The pressure at which NbAu2 (P6/mmm) attains a given lattice parameter a

The question is at which pressure the lattice parameter a of NbAu2 (P6/mmm) reaches 4.6817 Å, within 0.0070 Å. Calculations with LAK in VASP 6.6.1 provide the answer. Calculations are available only at 0, 4, 8 and 12 GPa, so the search is confined to these settings.

Starting at 12 GPa, the calculation gives 4.6358 Å. It is known that pressure usually shortens the lattice parameters. As the result so far was too low, the search continued with 4 GPa, yielding 4.6996 Å. A linear estimate based on the two most recent runs places the target near 6.2 GPa, so the next calculation is made at 8 GPa, the closest available setting. It yields 4.6660 Å. The search ended without a suitable setting. The target of 4.6817 Å lies between the results for the neighbouring settings 4 GPa and 8 GPa, but neither comes within the tolerance. The closer of the two is 8 GPa, with 4.6660 Å, and a straight line between the two results reaches the target at about 6.1 GPa.

The complete series of runs, in the order in which it was carried out, is given in the following table.

<table>
<tr><th>pressure (GPa)</th><th>a (Å)</th></tr>
<tr><td>12</td><td>4.6358</td></tr>
<tr><td>4</td><td>4.6996</td></tr>
<tr><td>8</td><td>4.6660</td></tr>
</table>